At which biaxial strain in the (001) plane does the volume per atom of SnO2 (C2) reach 26.1 Å³, within 0.1 Å³? Calculations with PET-OMAD-S in UPET can answer this. Runs were possible at a fixed set of settings only. These were -2, -1, 0, +1 and +2 %.

We start at 0 %. The result is 26.7 Å³.

The search tries −2 % next and gets 26.1 Å³. The reason for this choice is simple. The value was too high, and stretching a crystal usually gives it more volume. The target is reached, and the search ends after two runs.